The task is to find, among 13 crystals of space group R3m, one with a minimum direct gap of 1.1 eV, within 0.1 eV. Candidates are calculated one by one with mBJ in VASP. The crystal structures were relaxed beforehand with a different method, PBE. The mean atomic mass is known for all of them. It is listed below.

```
candidate,mean atomic mass (u)
ZnCdO2,52
Al4GaN5,25
Si3Ge,39
CdZnS2,60
MgZn7O8,38
Zr2Co2SbP,76
KNbO3,36
InAlSb2,96
Zn2TeSe,84
ZnAlGaO4,32
Zn4TeSeS2,67
Si4GeC5,25
InAlN2,42
```

In crystals of space group R3m, the minimum direct gap is mostly smaller where the mean atomic mass is higher. Earlier results show this, and we use it to choose. For ZnAlGaO4, the first candidate, the calculation gives 3.4 eV. The last result is too high. So a crystal with a higher mean atomic mass is next: Zr2Co2SbP, with 76 u. It gives 1.1 eV. This is the crystal that was sought.